CdO (rock salt): determination of the share of Cd replaced by Ba that yields a specified volume per atom

At which share of Cd replaced by Ba does CdO (rock salt) attain a volume per atom of 17.1 Å³, within 0.4 Å³? The question was addressed by a series of PBEsol calculations in VASP. Runs can be carried out at 0, 25, 50, 75 and 100 % and at no other settings.

At 25 %, the first calculation yielded 15.1 Å³. The value falls short of the target, and with a single point the direction of change is unknown. A second calculation at 75 % gave 19.0 Å³. Joining the last two results by a straight line puts the target at roughly 51 %. At 50 %, the nearest available setting, the result was 17.1 Å³. The target of 17.1 Å³ is thereby met within the tolerance, and the search was stopped.

For reference, the runs described above are tabulated below in order of execution.

```
share replaced (%)  volume per atom (Å³)
25                                  15.1
75                                  19.0
50                                  17.1
```